Crystals that contain aluminium with a target mean nearest-neighbour distance: a computational search

To identify which of 13 crystals that contain aluminium has a mean nearest-neighbour distance of 2.06 Å within 0.04 Å, we compute the mean nearest-neighbour distance of individual candidates sequentially with PBE in CP2K. The candidates and their known mean atomic mass are listed as follows.

| candidate | structure | mean atomic mass (u) |
|---|---|---|
| BaAl2 | cubic Laves | 63.76 |
| Al8Cu3Rh | C2 | 42.45 |
| Al3NiCu8 | I-4m2 | 54.00 |
| HfAl | Cmcm | 102.74 |
| Al3AsP2 | P3m1 | 36.30 |
| TaAl2Ru | I-4m2 | 84.00 |
| AlTlH4 | C2/c | 39.23 |
| AlCuSi2O6 | C2/c | 24.27 |
| AlGa5Sb3P3 | P3m1 | 69.48 |
| Al2PN | P-4m2 | 24.74 |
| AlGa2Sb2As | Cm | 80.81 |
| TiAlCoAg | P4mm | 60.41 |
| Al3NiCu | I4mm | 40.64 |

Earlier results for crystals that contain aluminium show that those with a higher mean atomic mass mostly also have a larger mean nearest-neighbour distance. This tendency guides the choice of candidates.

The first candidate is Al3NiCu8, with a calculated mean nearest-neighbour distance of 2.58 Å. With the result too high, Al2PN is selected for its lower mean atomic mass (24.74 u). Its calculated value is 2.08 Å. Accordingly, this is the crystal in question, and the search ends here.